For TaCo3 (Cu3Au type), the aim is a density of states near the Fermi level of 1.74 states/eV per atom within 0.03 states/eV per atom, reached by varying the thickness of a film with (111) faces. The runs use PBE in CP2K. Calculations are available only at the settings 4.2, 6.3, 8.4 and 10.5 Å.

The opening run is made at 8.4 Å and gives 1.61 states/eV per atom. The result lies below the target. Since one run alone does not indicate the direction, a second run follows at 10.5 Å, giving 1.41 states/eV per atom. Reversing the direction of the last step, the next run at 6.3 Å gives 1.76 states/eV per atom. This satisfies the tolerance, which concludes the search.